### A screen of crystals of space group P3m1 for a desired mean nearest-neighbour distance

The aim is to identify, among 10 crystals of space group P3m1, one with a mean nearest-neighbour distance of 2.7150 Å within 0.0200 Å, and to this end the candidates are calculated one at a time with r2SCAN in the unnamed plane-wave code.

The table below lists the candidates together with their mean atomic mass, which is already known.

```
candidate,mean atomic mass (u)
InAgAuPd,131.52
GaB2Sb3,76.10
AlWAsC,74.44
Ga2InAs3,79.84
ZnCdO2,52.45
In6SbAs4P,95.11
In6Sb2As3P,99.02
TiNbMo2N4,48.59
GaAlP2,39.66
InCuAuSb,124.27
```

Earlier results for crystals of space group P3m1 show that those with a higher mean atomic mass mostly have a larger mean nearest-neighbour distance, and this trend guides the choice of candidates.

For the first candidate, InCuAuSb, the result is 2.6812 Å.

This falls short of the target, and the search therefore turns to a crystal with a higher mean atomic mass, namely InAgAuPd (131.52 u). Its result is 2.7165 Å.

This crystal is therefore the one that was sought, and the search ends here.